Tuning the transverse strain of NaLaHfSnO6 (I-4) by strain along [110] under uniaxial stress

Task: find the strain along [110] under uniaxial stress at which NaLaHfSnO6 (I-4) has a transverse strain of 0.180 % (tolerance 0.030 %). Calculations are run with PET-OMAD-S in UPET 0.3.1. Calculations can be carried out at -1.6, -0.8, +0.8 and +1.6 % and at no other settings.

Run 1, at −1.6 %: 0.373 %. Because a crystal that is stretched in one direction usually shrinks across it, and the value obtained so far is too high, the search was moved to +0.8 %. This run gave −0.152 %. The last two runs, joined by a straight line, put the target near −0.72 %. At −0.8 %, the nearest available setting, 0.187 % is obtained. The value is within the tolerance, and the search was stopped here, after three runs.